## Screening films with (10-10) faces for a given maximum atomic spin moment

Calculations with PBE in VASP 6.6.1 search 9 films with (10-10) faces for a maximum atomic spin moment of 3.30 μB, within 0.10 μB. One candidate is calculated at a time. The density of states near the Fermi level of every candidate is known from earlier calculations. It is listed in the following table.

| candidate | crystal structure | film | DOS within 0.2 eV of the Fermi level (states/eV per atom) |
|---|---|---|---|
| CoPt(10-10) | R-3m | 6.2 Å | 1.304 |
| NiAu(10-10) | R-3m | 6.5 Å | 1.500 |
| FeGe(10-10) | P6/mmm | 15.8 Å | 0.801 |
| AlCo(10-10) | R-3m | 4.7 Å | 0.692 |
| TiCrS2(10-10) | P-3m1 | 8.8 Å | 0.595 |
| FeSi(10-10) | – | 7 Å, Si at the surface | 0.896 |
| NiCu3Pt2(10-10) | P-3m1 | 7.0 Å | 0.845 |
| MnTe(10-10) | NiAs type | 7.3 Å | 0.598 |
| FePd(10-10) | R-3m | 4.7 Å | 0.796 |

In films with (10-10) faces, the density of states near the Fermi level and the maximum atomic spin moment mostly move in opposite directions, as earlier results show. Those with a higher density of states near the Fermi level thus tend to have a smaller maximum atomic spin moment. This guided the search.

1. First, NiAu(10-10) is tried. It gives a maximum atomic spin moment of 0.69 μB.
2. This falls short of the target. FeGe(10-10) is chosen next, since its density of states near the Fermi level of 0.801 states/eV per atom is lower. The result is 1.88 μB.
3. The result is too low. The next crystal, TiCrS2(10-10), has a lower density of states near the Fermi level of 0.595 states/eV per atom. It yields 3.31 μB.

This crystal is therefore the one sought.